The candidates are 10 crystals of space group Immm. The goal is a Debye temperature of 467.3 K, within 10.0 K. We calculate the Debye temperature of one candidate after another, with MACE-MPA-0 in MACE. We already have the mean nearest-neighbour distance of each candidate from earlier calculations. They are listed below.

| candidate | mean nearest-neighbour distance (Å) |
|---|---|
| Co4NiSi10 | 2.3173 |
| Y2TaNbO8 | 2.0374 |
| Hf3Ti2C5 | 2.2388 |
| Mn2Ni5 | 2.4970 |
| Ni4Rh | 2.4803 |
| YScB4 | 2.0962 |
| Zr2VN3 | 2.2026 |
| Mg3Ag | 2.8588 |
| Lu2In3N5 | 2.3371 |
| ZrTi4N5 | 2.1283 |

Among crystals of space group Immm, earlier results link mean nearest-neighbour distance and Debye temperature. A larger mean nearest-neighbour distance mostly means a lower Debye temperature. We pick candidates on that basis.

1. Start with Y2TaNbO8. The result is 488.1 K.
2. This is too high, so we need a larger mean nearest-neighbour distance. YScB4 has 2.0962 Å. Its result is 854.5 K.
3. This is further from the target, not closer. So the mean nearest-neighbour distance is not the only factor. We go on with the search after YScB4. Since the value is too high, we pick a candidate with a larger mean nearest-neighbour distance. That is Mn2Ni5, at 2.4970 Å, which yields 446.7 K.
4. A linear estimate from the last two results gives a mean nearest-neighbour distance of about 2.4768 Å. The closest remaining candidate is Ni4Rh (2.4803 Å). Its result is 464.1 K.

This is the crystal we were looking for.